For Cd2SeS (P3m1), we look for the share of Se replaced by Te that gives a lattice parameter a of 4.2915 Å within 0.0070 Å. Each run is a calculation with PBE in the unnamed code. Runs are available at 0, 33.3, 66.7 and 100 % and at no other settings.

The run at 100 % serves as a starting point and gives 4.4315 Å.
An initial value above the target, obtained at the limit of the range, left settings on only one side to try. Next was 66.7 %: 4.3822 Å.
According to a straight line through the last two points, the target lies at roughly 5 %. At 0 %, the nearest available setting, the value is 4.2869 Å.
With 4.2869 Å at 0 %, the target is met.